The minimum direct gap of B2PN (R3m) as a function of biaxial strain in the (0001) plane

We look for the biaxial strain in the (0001) plane that brings the minimum direct gap of B2PN (R3m) to 1.299 eV, to within 0.010 eV, calculating with PBE in VASP 6.6.1. Calculations were possible only at 0, +1, +2 and +3 %.

Starting with 0 %, we get 1.351 eV.

Our first run used the outermost setting there is, and the value it gave is too high. That leaves just one side to explore, so we move on to +2 %, which yields 1.232 eV.

From the last two runs, a linear estimate gives about +0.9 %. We take the nearest available setting, +1 %, and obtain 1.304 eV.

With this result inside the tolerance, we can stop the search.